## Setting the density of states near the Fermi level of HfTiW2O8 (P2/m) by adjusting the biaxial strain in the (001) plane

Which biaxial strain in the (001) plane brings the density of states near the Fermi level of HfTiW2O8 (P2/m) to 0.59 states/eV per atom, within 0.01 states/eV per atom? PBE calculations in CP2K 2026.2 give the answer. Before these calculations, the crystal structures had been relaxed with r2SCAN. We can run at -2.4, -1.2, 0, +1.2 and +2.4 % only.

Starting at 0 % gives 0.54 states/eV per atom.

This is below the target. With a single run the direction is unclear, so +2.4 % is tried next: 0.59 states/eV per atom. With this result inside the tolerance, the search is complete.